This section asks which biaxial strain in the (010) plane gives Nb2WMoS8 (Pmm2) a mean nearest-neighbour distance of 2.4121 Å, within 0.0010 Å. Each run is a PBE+D3(BJ) calculation in the unnamed code. The calculations are limited to a fixed set of settings, namely -2, -1, 0, +1 and +2 %.

A first calculation at 0 % yields 2.4173 Å. So far the value is too high. Since stretching a crystal usually moves its atoms apart, the next run moves to the side that this points to, with -1 %, and gives 2.4122 Å. The result falls within the tolerance, which completes the search in two runs.